## Crystals of three elements with a prescribed mean nearest-neighbour distance

This entry seeks, among 11 crystals of three elements, one with a mean nearest-neighbour distance of 2.759 Å, within 0.030 Å. The mean nearest-neighbour distance is calculated for one candidate at a time with r2SCAN in VASP.

Each candidate's mean atomic mass, known beforehand, is given in the following table.

```
candidate                 mean atomic mass (u)
LuAlO3 (P2_1/m)                          49.99
HgPbSe2 (P-4m2)                         141.43
TiVO3 (cubic perovskite)                 29.36
AlCuSe2 (P-4m2)                          62.12
Ni4Si3Ge (Amm2)                          48.96
CdSnSb2 (P-4m2)                         118.66
ZnPbSe2 (I4/mcm)                        107.63
GaAlAs2 (I-42d)                          61.64
Ga5As4P (Imm2)                           67.93
GePbP2 (I-42d)                           85.44
Ag2AuBi (F-43m)                         155.42
```

In earlier results for crystals of three elements, crystals whose mean atomic mass is higher mostly had a larger mean nearest-neighbour distance. The search follows this rule within the family.

1. For LuAlO3, the first candidate, the calculation gives 1.967 Å.
2. The value is below the target. A candidate with a higher mean atomic mass, Ag2AuBi at 155.42 u, gives 2.998 Å.
3. Joining the two latest results by a straight line points to a mean atomic mass of roughly 130.98 u. HgPbSe2, with 141.43 u, is nearest among those left and yields 2.766 Å.

With this result, the crystal sought has been found, and the search stops after three runs.